Using the unnamed code with r2SCAN+D4, we search for the pressure at which H6C14SN2OF2 (P-1) reaches a volume per atom of 9.64 Å³, within 0.08 Å³. Calculations are available only at the following settings: 0, 1, 2, 3 and 4 GPa.

A first run at 0 GPa yields 11.03 Å³. The value so far is too high. Since pressure lowers the volume per atom, the next setting should lie on the side this indicates, so we try 1 GPa. It gives 10.35 Å³. A linear estimate from the last two runs puts the target at about 2.0 GPa. The nearest setting we can use is 2 GPa, and it gives 9.91 Å³. A straight line through the last two runs reaches the target at about 2.6 GPa. The nearest available setting is 3 GPa, which gives 9.59 Å³. With this, the target of 9.64 Å³ is met within the tolerance, and the search is complete.